The search covers 11 crystals of three elements. Transverse speed of sound is calculated successively with MACE-MPA-0+D3(BJ) in MACE until a value within 0.1 km/s of 1.4 km/s is found. The table lists the mean nearest-neighbour distance of every candidate, taken from earlier calculations.

\begin{tabular}{lrr}
\hline
candidate & structure & mean nearest-neighbour distance (Å) \\
\hline
SiGeO4 & F-43m & 1.632 \\
In4As3P & P-43m & 2.602 \\
CaMg2As2 & P-3m1 & 2.713 \\
Ce3ZrO8 & P4/mmm & 2.306 \\
BiPTe2 & P3m1 & 2.904 \\
Al3SbAs2 & Pm & 2.477 \\
Lu3YO6 & R3 & 2.178 \\
Sc4GaN5 & R-3m & 2.199 \\
Lu3GaO6 & R3 & 2.078 \\
In2SbP & P-4m2 & 2.648 \\
Si7SnC8 & Cm & 1.895 \\
\hline
\end{tabular}

Among crystals of three elements, a larger mean nearest-neighbour distance has mostly gone with a lower transverse speed of sound in earlier results, and the search uses this.

The search starts with Lu3YO6, which gives 3.0 km/s. The result exceeds the target. The next choice, In4As3P, has a larger mean nearest-neighbour distance of 2.602 Å and gives 2.0 km/s. Linear estimate from the last two results: mean nearest-neighbour distance ≈ 2.856 Å. Nearest remaining candidate: BiPTe2 (2.904 Å), result 1.4 km/s. This is the crystal being searched for, and the search ends.